Identifying a crystal with a target minimum direct gap among crystals of space group P2_1/m

Which of 12 crystals of space group P2_1/m has a minimum direct gap of 0.93 eV, within 0.10 eV? We calculated the minimum direct gap with PBEsol in GPAW, one candidate at a time.

Values of the mean nearest-neighbour distance from earlier calculations are collected for all candidates in the following table.

| candidate | mean nearest-neighbour distance (Å) |
|---|---|
| CdPbO2 | 2.1984 |
| ZrTiSe4 | 2.6037 |
| AgBi2S3Br | 2.7162 |
| PbSO3 | 1.7510 |
| Ag2CO3 | 1.5882 |
| AlBiS3 | 2.4827 |
| Pb3TeSe2 | 3.0774 |
| BaSeS3 | 2.4112 |
| AgBiSeS | 2.7696 |
| BaCSNCl | 1.9933 |
| SiGe | 2.3784 |
| BaSeO3 | 1.9246 |

The choice of candidates was guided by earlier results for crystals of space group P2_1/m, in which a larger mean nearest-neighbour distance mostly goes with a smaller minimum direct gap. We began with BaSeS3, for which the minimum direct gap is 0.80 eV. To raise the result, we selected a crystal with a smaller mean nearest-neighbour distance: SiGe, at 2.3784 Å. Its calculation yields 0.54 eV. The outcome for SiGe does not follow the rule of thumb, suggesting that the mean nearest-neighbour distance accounts for only part of the variation. Since the result is too low, CdPbO2, whose mean nearest-neighbour distance is smaller at 2.1984 Å, was calculated next, giving 0.92 eV. As this value matches the target within the tolerance, the search ends with this crystal, after three runs in total.